# Matching the entropy at 298 K of TaB2 (P6/mmm) to a target through the share of Ta replaced by Nb

We searched for the share of Ta replaced by Nb that brings the entropy at 298 K of TaB2 (P6/mmm) to 14.84 J/(K·mol of atoms) within 0.10 J/(K·mol of atoms), using PBEsol in VASP. The calculations are limited to 0, 33.3, 66.7 and 100 %.

Starting at 100 %, we obtain 13.05 J/(K·mol of atoms). Since the first run was already at an end of the range and came out too low, all remaining settings lie on one side. 66.7 % is next and gives 13.95 J/(K·mol of atoms). A linear estimate from the last two runs puts the target at about 34 %, so we run the closest setting, 33.3 %, and get 14.89 J/(K·mol of atoms). This lies close enough to the target of 14.84 J/(K·mol of atoms), and the search is complete after three runs.